Finding the uniaxial strain along z that gives TiO2 (rutile) a set band gap

Search over uniaxial strain along z for TiO2 (rutile): the band gap should come to 1.80 eV within 0.01 eV. Calculations: LDA, the unnamed code. Runs are limited to 0, +0.6, +1.2, +1.8, +2.4 and +3 %.

First run at 0 %: 1.86 eV. With the first run at one end of the range and its value too high, there is only one direction left to search. +1.2 % comes next and yields 1.83 eV. A straight line through the last two runs reaches the target at about +2.40 %. Nearest available setting: +2.4 %, giving 1.80 eV. This meets the target within the tolerance, and no further runs are needed.